Biaxial strain in the (100) plane needed to reach a target band gap in ZrHf3Se3S5 (Cm)

The task is to find the biaxial strain in the (100) plane at which ZrHf3Se3S5 (Cm) has a band gap of 0.847 eV, to within 0.010 eV. The calculations use r2SCAN+D3(BJ) in the unnamed code. The runs were limited to -1, -0.5, 0, +0.5 and +1 %, and any answer has to be chosen from among these settings.

We begin at +1 %, where the calculation gives 1.015 eV. The search began at one boundary of the settings, where the value proved too high. Moving to the only side left, it tries 0 % and finds 0.877 eV.

The last step went the right way but not far enough, so the next run goes further, to -0.5 %. It gives 0.804 eV. The search ends without a match. Settings -0.5 % and 0 % sit next to each other and their results enclose 0.847 eV, yet both fall outside the tolerance. The best available choice is 0 %, giving 0.877 eV, and a straight line between the two results would reach the target near -0.21 %.